The question was at which pressure the maximum zone-centre phonon frequency without LO shift of TiC (rock salt) reached 479.78 cm⁻¹, within 2.00 cm⁻¹. I answered it with calculations using PET-OMat-S in UPET 0.3.1. The set of settings open to calculation was 0, 3, 6 and 9 GPa, and nothing else.

At 0 GPa, the first result was 466.66 cm⁻¹. The result from the first run, made at an end setting, was too low. Because no setting existed past that end, the search could only continue in one direction, and 6 GPa gave 492.53 cm⁻¹. Drawing a straight line through the last two results put the target at roughly 3.0 GPa, so I ran the closest available setting, 3 GPa. It gave 480.37 cm⁻¹. That was within the tolerance of the target, so the search stopped there.